**Screening crystals of space group C2 for a target band gap**

The question was which of 10 crystals of space group C2 had a band gap of 2.7 eV, within 0.1 eV. The band gap was calculated with PBE+D3 in CP2K 2026.2, one candidate at a time. Before these calculations, the structures had been relaxed with a different method, PBEsol. The values of the mean atomic mass, known in advance for each candidate, are collected below.

| candidate | mean atomic mass (u) |
|---|---|
| MgZn4CdTe6 | 97.0 |
| MgZn4CdO6 | 41.2 |
| Si2SeS3 | 38.6 |
| MgZn4CdSe6 | 72.7 |
| CdAu3P6 | 88.9 |
| In4CuAuSn4 | 119.5 |
| AlIn3Hg2Se8 | 100.3 |
| Al3InHg2Se8 | 87.8 |
| Si2Se3S | 54.2 |
| MgZn4CdS6 | 49.2 |

Earlier results for crystals of space group C2 had shown that those with a higher mean atomic mass mostly had a smaller band gap, and this guided the choice. The first candidate was MgZn4CdO6, whose band gap came out at 0.8 eV. As the value was below the target, Si2SeS3 was calculated next, having a lower mean atomic mass, 38.6 u. It gave 2.7 eV. The crystal examined last was accordingly the one being looked for.